### Adjusting the biaxial strain in the (0001) plane to obtain the required band gap in ZnS (P6_3mc)

The question addressed here is which biaxial strain in the (0001) plane gives ZnS (P6_3mc) a band gap of 3.540 eV, to within 0.006 eV. Runs are carried out with r2SCANh in VASP 6.6.1. Structural relaxation was carried out separately, with PBEsol, before the present calculations were run. Calculations can be run only at the following settings: -0.75, 0, +0.75 and +1.5 %.

Starting at 0 % yields 3.527 eV.

The value is too low. With only one point there is no indication of direction, so a second run follows at +1.5 %, giving 3.390 eV.

That moved away from the target, so the search turns round to -0.75 %, giving 3.541 eV.

The result is within tolerance, which concludes the search.